Here the question is at what isotropic strain the volume per atom of HgS (zinc blende) comes to 22.16 Å³ within 0.30 Å³, and it is answered by PBEsol calculations run in the unnamed plane-wave code. Only the settings -4.2, 0, +1.43 and +4.6 % were accessible in the calculations.

The search begins at 0 %, where the result is 25.36 Å³.

Because a stretched lattice has more volume per atom, a result that is too high points to -4.2 % as the next setting. That run gives 22.30 Å³.

That is close enough to 22.16 Å³, and the search concludes after two runs.